Here the question is at which pressure the mean nearest-neighbour distance of CaMoO3 (cubic perovskite) comes to 2.108 Å (within 0.002 Å). Calculations with PET-OMAD-S in UPET 0.3.1 provide the answer. Runs are available at 0, 3, 6 and 12 GPa and at no other settings.

The first run, at 12 GPa, gives 2.082 Å.

The value so far is too low. Since pressure usually brings the atoms closer together, the next run moved to 6 GPa, which gave 2.099 Å.

The linear estimate based on the last two runs is about 2.8 GPa. Running at 3 GPa, the nearest setting on offer, gives 2.109 Å.

This is close enough to 2.108 Å to satisfy the tolerance, and the search stops at this point.